**Selecting a crystal by formation energy from crystals that contain niobium**

The task is to find, among 15 crystals that contain niobium, one with a formation energy of -1.52 eV/atom within 0.10 eV/atom. Candidates are calculated one by one with PBE in GPAW 26.7.0.

For each candidate, the mean atomic mass is already available:

| candidate | mean atomic mass (u) |
|---|---|
| TiNbVO6 (Cm) | 31.97 |
| NbVN2 (P-6m2) | 42.97 |
| NbSnPb2Se6 (P4/mmm) | 109.98 |
| Nb4WC2N3 (P-6m2) | 62.15 |
| ZrNbC (P3m1) | 65.38 |
| K2NbBr3Cl3 (R3m) | 57.46 |
| TaNbS5 (I4mm) | 62.02 |
| TaNbO4 (P-42_1m) | 56.31 |
| TaNb4C5 (P-6m2) | 61.26 |
| Nb2GaC (P6_3/mmc) | 66.89 |
| NbCo8Mo3 (P-4m2) | 71.02 |
| TiTaNbN3 (C2/c) | 60.62 |
| ZrNbO2 (P-6) | 54.03 |
| Nb2Mo2Se3S3 (Pm) | 71.08 |
| NbV2Ga (Ama2) | 66.13 |

Among crystals that contain niobium, a higher mean atomic mass has mostly gone with a higher formation energy in earlier results, and the search uses this as a guide.

1. First comes TaNbO4. Its formation energy is -2.56 eV/atom.
2. The result is too low. A crystal with a higher mean atomic mass follows, Nb2Mo2Se3S3 at 71.08 u, and gives -0.80 eV/atom.
3. The last two results, joined by a straight line, call for a mean atomic mass near 65.04 u. Among those left, ZrNbC (65.38 u) is closest. It gives -0.58 eV/atom.
4. The rule of thumb fails for ZrNbC, whose result moved away from the target. The mean atomic mass does not settle the matter alone. To lower the result, a crystal with a lower mean atomic mass is taken: K2NbBr3Cl3 (57.46 u). Its result is -1.51 eV/atom.

The result lies within the tolerance, so this crystal is the one sought. The search took four runs.